The aim of this search is to identify, among 12 crystals that contain magnesium, one whose band gap equals 2.63 eV to within 0.10 eV. Each candidate was calculated individually with VASP at the r2SCAN level. The mean nearest-neighbour distance of each candidate, as known from earlier calculations, is listed in the table below.

| candidate | structure | mean nearest-neighbour distance (Å) |
|---|---|---|
| Mg2BeSeS2 | P3m1 | 2.301 |
| MgCu7Se2S6 | P3m1 | 2.263 |
| BaMgTe2O7 | Ama2 | 1.989 |
| MgHfO3 | R3m | 1.985 |
| Mg3CdSe2S2 | Pm | 2.500 |
| MgCd2Te3 | I-4m2 | 2.817 |
| MgHfTiPbO6 | F-43m | 2.125 |
| Li3MgGa4 | P-4m2 | 2.745 |
| MgSiP2 | I-42d | 2.323 |
| MgCd | Amm2 | 3.045 |
| Mg3Cd2O5 | R-3m | 2.170 |
| CaMg3F8 | Pm-3m | 2.173 |

Earlier results for crystals that contain magnesium show that those with a larger mean nearest-neighbour distance mostly have a smaller band gap, and this trend was used to guide the choice of candidates.

Starting with MgSiP2, the calculated band gap is 1.62 eV. The value lies below the target. The next candidate, MgHfTiPbO6, has a smaller mean nearest-neighbour distance of 2.125 Å and yields 2.50 eV. The result is under the target, so we moved to BaMgTe2O7, a crystal with a smaller mean nearest-neighbour distance (1.989 Å). Its value is 2.71 eV. The search thus ends with this crystal, whose value agrees with the target of 2.63 eV within the tolerance.